The task is to find the pressure that puts the density of InAlN2 (P-6m2) at 5.815 g/cm³, with a tolerance of 0.020 g/cm³. We calculate with r2SCAN, using VASP. The available settings are 0, 4, 8 and 16 GPa. There are no runs at any other setting.

First run, at 0 GPa: 5.590 g/cm³. Current value: too low. The physics says that pressure raises the density, so the next setting is 8 GPa, and it yields 5.828 g/cm³. That meets the target of 5.815 g/cm³ within the tolerance, which ends the search. Between the runs, interpolation puts exactly 5.815 g/cm³ at roughly 7.56 GPa.